Screening crystals of three elements by maximum zone-centre phonon frequency without LO shift

Which of these 11 crystals of three elements has a maximum zone-centre phonon frequency without LO shift of 651.96 cm⁻¹, within 20.00 cm⁻¹? We find out by running PBEsol in VASP on one candidate at a time.

Here is the volume per atom for each candidate, taken from earlier calculations.

\begin{tabular}{lrr}
\hline
candidate & structure & volume per atom (Å³) \\
\hline
YScN2 & P2/m & 12.76 \\
TiNi2B & Heusler & 10.26 \\
Mg3ZnO4 & R-3m & 9.44 \\
Ta2MoO8 & Cmm2 & 13.80 \\
BaSrBi & Imm2 & 40.73 \\
Zn2CuAu & Heusler & 13.96 \\
AgAu2Pt & F-43m & 16.39 \\
Be5HgTe6 & Cm & 23.85 \\
V2GaC & R-3m & 11.72 \\
YPtSb & half-Heusler & 23.19 \\
InAgS2 & R-3m & 19.15 \\
\hline
\end{tabular}

We lean on a trend from earlier results. In crystals of three elements, the ones with a larger volume per atom mostly show a lower maximum zone-centre phonon frequency without LO shift, and that tells us where to look.

First up is YPtSb. It comes out at 185.73 cm⁻¹. That lands too low. We choose Mg3ZnO4, which has a smaller volume per atom of 9.44 Å³, and get 648.92 cm⁻¹. Here we find it: this is the crystal we are after.